Here, PBE+D3(BJ) calculations in CP2K locate the biaxial strain in the (11-20) plane that gives GaN (wurtzite) an effective hole mass of 0.448 mₑ to within 0.006 mₑ. Runs are possible at 0, +1.2, +2.4 and +3.6 % only.

Starting at +3.6 %, the calculation gives 0.323 mₑ. The first result, from a setting at the end of the range, lies below the target. The remaining settings all lie on one side, and the search picks +2.4 % from them. This run returns 0.360 mₑ. By a linear estimate from the last two runs, the target lies at about -0.5 %. At the nearest setting, 0 %, the result is 0.447 mₑ. This result is close enough to 0.448 mₑ, and the search ends after three runs.